Screening crystals of three elements for a wanted maximum zone-centre phonon frequency without LO shift

We want to find, among 11 crystals of three elements, one with a maximum zone-centre phonon frequency without LO shift of 721.9 cm⁻¹ (within 20.0 cm⁻¹). Each candidate is calculated in turn using PET-MAD-S 1.6+D3(BJ) in UPET 0.3.1. The bulk modulus values below come from earlier calculations, one for each candidate.

| candidate | structure | bulk modulus (GPa) |
|---|---|---|
| MgZnSe2 | P3m1 | 55 |
| TiAsCl | P3m1 | 40 |
| Al2SeS | P6_3mc | 34 |
| Al4GaAs5 | Cm | 70 |
| GaInS2 | P6_3mc | 35 |
| Sn4Se5S3 | P3m1 | 38 |
| BiSbTe3 | P2/m | 28 |
| Al5GaN6 | P31m | 198 |
| WMoO4 | P-3m1 | 90 |
| KCoO2 | R-3m | 146 |
| ZrSiC2 | R3m | 159 |

Among crystals of three elements, the earlier results show a trend: a higher bulk modulus mostly comes with a higher maximum zone-centre phonon frequency without LO shift. This tells us where to look. Starting with MgZnSe2, the calculated maximum zone-centre phonon frequency without LO shift is 301.8 cm⁻¹. This is too low. Going to a higher bulk modulus leads to KCoO2, at 146 GPa, which gives 561.5 cm⁻¹. Too low, so the next choice is Al5GaN6, whose bulk modulus is higher at 198 GPa. The result is 734.3 cm⁻¹. That is within tolerance, so this crystal is the answer to the search.